## Searching among crystals of space group C2/m for a given band gap

Among 14 crystals of space group C2/m, we seek one whose band gap is 0.76 eV, to within 0.10 eV. Each candidate is calculated in turn with r2SCAN+D3(BJ), using the unnamed code. Earlier work has established the formation energy of all candidates. The values are as follows.

| candidate | formation energy (eV/atom) |
|---|---|
| In3Cu2 | 0.14 |
| ZrTiZn2O6 | -2.69 |
| YSc4N5 | -2.19 |
| BiAsTe3 | -0.09 |
| KZr2BiO6 | -2.69 |
| Sn3Se4S2 | -0.49 |
| InSbS | -0.48 |
| KHf2BiO6 | -2.72 |
| YAl4N5 | -1.44 |
| HfSnSeS3 | -1.13 |
| Sb4Te3S3 | -0.18 |
| KTi2BiO6 | -2.60 |
| Zr3Se2S4 | -1.78 |
| AlGa2Ag3O6 | -1.69 |

Since earlier results for crystals of space group C2/m show that a higher formation energy mostly accompanies a smaller band gap, we let the formation energy guide the choice.

Starting with In3Cu2, we obtain 0.00 eV. Since the value is too low, the next candidate should have a lower formation energy. We choose InSbS (-0.48 eV/atom), which gives 1.15 eV. A straight line through the last two results puts the target at a formation energy of about -0.27 eV/atom. Of the remaining candidates, Sb4Te3S3 comes nearest (-0.18 eV/atom), and it gives 0.00 eV. With these results in hand, the search ends without a match. Taken together with the rule that guided the search, the evidence places the wanted crystal's formation energy between -0.48 eV/atom and -0.18 eV/atom, yet none of the untried candidates falls in that interval. The closest value found was that of InSbS, at 1.15 eV.